One of 10 crystals that contain gallium is wanted with an estimated Vickers hardness of 8.1 GPa, within 0.2 GPa. Candidates are calculated one at a time with PET-OMAD-S, using UPET.

Earlier calculations already provide the formation energy of each candidate, listed in the table below.

| candidate | structure | formation energy (eV/atom) |
|---|---|---|
| Ga3InN4 | P-43m | −0.417 |
| Ga3InSb4 | R3m | −0.098 |
| Ga7BP8 | Pm | −0.352 |
| GaAlP2 | P-4m2 | −0.482 |
| GaIn3Sb4 | P-43m | −0.079 |
| AlGa3InAs5 | R3m | −0.294 |
| AlGaSbAs | Pc | −0.227 |
| GaIn3Sb3P | Pmm2 | −0.091 |
| GaIn2N3 | I-4m2 | −0.168 |
| Al2GaIn2Sb4As | C2 | −0.123 |

For crystals that contain gallium, previous calculations show that those with a higher formation energy usually have a lower estimated Vickers hardness, and the search makes use of this trend. The search starts with Al2GaIn2Sb4As, which gives 3.7 GPa. Being too low, the result points towards a lower formation energy, so Ga7BP8 is tried next. Its formation energy is −0.352 eV/atom, and it yields 8.0 GPa. Ga7BP8 delivers 8.0 GPa, within range of 8.1 GPa, which brings the search to an end.